Among 11 crystals of two elements, a crystal with a band gap of 6.0 eV, within 0.3 eV, is sought. Candidates are calculated one after another with DD-RSH-CAM, using VASP. The underlying structures are those obtained from an earlier relaxation with r2SCAN. The candidates are listed below together with their mean atomic mass, which is known in advance.

| candidate | structure | mean atomic mass (u) |
|---|---|---|
| GaP | zinc blende | 50.3 |
| CdSe | zinc blende | 95.7 |
| AlSb | wurtzite | 74.4 |
| InP | P4_2/mnm | 72.9 |
| CdSe | wurtzite | 95.7 |
| Al2O3 | R3m | 20.4 |
| MgO | rock salt | 20.2 |
| In2O3 | R3m | 55.5 |
| ZnS | wurtzite | 48.7 |
| HfO2 | Pca2_1 | 70.2 |
| HfO2 | Pbcn | 70.2 |

Earlier results for crystals of two elements show that those with a higher mean atomic mass mostly have a smaller band gap. This guides the choice of candidates.

The first crystal taken up is CdSe (zinc blende), and its band gap is found to be 1.6 eV. This is below the target, so a crystal with a lower mean atomic mass is taken next. The choice is In2O3, whose mean atomic mass is 55.5 u, and it gives 2.7 eV. Because the result lies below the target, the choice falls on a crystal with a lower mean atomic mass, namely Al2O3 (20.4 u). The calculated value is 8.0 eV. This is above the target, so a crystal with a higher mean atomic mass is taken next. The choice is ZnS, whose mean atomic mass is 48.7 u, and it gives 4.1 eV. This concludes the search without a suitable crystal. The computed values, read together with the search rule, indicate that the wanted mean atomic mass lies between 20.4 u and 48.7 u. The list of untried candidates contains none in that range. The nearest result was 4.1 eV, found for ZnS.